Finding a crystal with a chosen band gap among crystals that contain oxygen

Among 11 crystals that contain oxygen, one is sought whose band gap is 0.75 eV within 0.10 eV. Calculations with PBEsol in CP2K 2026.2 are run on one candidate after another. For reference, the table below gives the mean nearest-neighbour distance of the candidates, taken from earlier calculations.

| candidate | structure | mean nearest-neighbour distance (Å) |
|---|---|---|
| SrGeCO | P3m1 | 2.0587 |
| Cd2SiGeO6 | R3 | 1.9063 |
| Zn2PHO5 | P-1 | 1.5265 |
| Sr2NbSbO6 | P4/mmm | 2.2136 |
| Ba3Nb2O8 | R-3m | 2.0326 |
| Si3SnO8 | P3m1 | 1.6401 |
| SnPbO3 | R3m | 2.1368 |
| BaCaAlRuO6 | F-43m | 2.0926 |
| HfNb3O8 | C222 | 2.0209 |
| HfTiO4 | P-4m2 | 1.9731 |
| SnO2 | fluorite | 2.2440 |

For crystals that contain oxygen, the mean nearest-neighbour distance and the band gap have mostly moved in opposite directions in earlier results. So we pick candidates with that in mind. The search opens with Cd2SiGeO6, whose band gap is 1.79 eV. That is too high, so next is a crystal with a larger mean nearest-neighbour distance. This is SrGeCO, at 2.0587 Å, and it gives 0.82 eV. This crystal meets the target, and we stop.